Task: find the biaxial strain in the (0001) plane at which the mean nearest-neighbour distance of AlCuC2O6 (R-3) reaches 1.4466 Å, within 0.0006 Å. Calculations with PBEsol in the unnamed plane-wave code answer this. The available settings are -1.5, -0.75, 0, +0.75 and +1.5 %, and nothing in between can be run.

Starting at -0.75 % yields 1.4438 Å.
The value so far is too low. Since stretching a crystal usually moves its atoms apart, the next setting is +0.75 %. It gives 1.4494 Å.
The last two results, joined by a straight line, point to about 0.00 %. At 0 %, the closest setting, the value is 1.4466 Å.
That is within the tolerance of the target, so the search ends.